## Finding the biaxial strain in the (001) plane that gives TaNO (P2_1/c) a chosen mean nearest-neighbour distance

The question here is at which biaxial strain in the (001) plane the mean nearest-neighbour distance of TaNO (P2_1/c) comes within 0.003 Å of 1.976 Å. I answered it with PBE calculations in VASP. My runs can be set up at -4.5, -3, -1.5 and 0 % and nowhere else.

I started at 0 %, which gives 2.036 Å. So far the value is too high. Since stretching a crystal usually moves its atoms apart, I moved to -1.5 %, which gives 2.014 Å.

A straight line through the last two runs reaches the target at about -4.1 %. The nearest setting available is -4.5 %, which gives 1.976 Å. That result lies close enough to the target of 1.976 Å, and the search stops after three runs.

The following table repeats each run described above, in the sequence in which it was made.

```
strain (%)  mean nearest-neighbour distance (Å)
0                                         2.036
-1.5                                      2.014
-4.5                                      1.976
```